**Search for a target minimum direct gap among crystals that contain boron**

Question: which of the 8 crystals that contain boron has a minimum direct gap of 11.519 eV, within 0.200 eV? I calculate the minimum direct gap with DD-r2SCANH in the unnamed code, one candidate at a time. Structure relaxation was done earlier, with HSE06.

I already have the mean atomic mass for each of them:

```
candidate    structure  mean atomic mass (u)
LiAgB2O4           I-4                 25.05
LiAgB2Te4          I-4                 80.85
LiAgB2Se4          I-4                 56.54
BN         zinc blende                 12.41
InCu2BS4           I-4                 47.62
BP            wurtzite                 20.89
LiAgB2S4           I-4                 33.08
Li2InBS4           I-4                 33.47
```

My choice follows earlier results for crystals that contain boron, in which a higher mean atomic mass mostly came with a smaller minimum direct gap.

I start with InCu2BS4: 2.568 eV. Too low, so next a crystal with a lower mean atomic mass: BN, at 12.41 u. It gives 11.643 eV. It matches 11.519 eV within the tolerance, so this is the crystal I wanted.